A crystal with an elastic constant C44 of 65.56 GPa (tolerance 2.00 GPa) is sought among 12 crystals with the half-Heusler structure. Each candidate is calculated in turn, using PBE in the unnamed plane-wave code. For reference, the volume per atom of each candidate, known from previous calculations, is tabulated here.

```
candidate,volume per atom (Å³)
LiZnP,15.82
LuAuSn,24.61
MgAuSn,23.02
TaFeSb,17.59
TiNiGe,15.15
CaMgGe,26.12
NbRuSb,19.76
YNiSb,21.47
VCoSi,13.26
ZrPtSi,19.21
TaRuSb,19.74
TiNiSn,17.56
```

Earlier results for crystals with the half-Heusler structure show that those with a larger volume per atom mostly have a lower elastic constant C44. This trend, which holds for crystals with the half-Heusler structure, was used to guide the choice.

1. First run, CaMgGe: elastic constant C44 23.12 GPa.
2. Below target, hence a candidate with a smaller volume per atom: TaRuSb (volume per atom 19.74 Å³) gives 71.41 GPa.
3. A straight line through the last two results puts the target at a volume per atom of about 20.51 Å³. Of those left, NbRuSb comes nearest (19.76 Å³) and gives 65.17 GPa.

NbRuSb gives 65.17 GPa, which is accepted.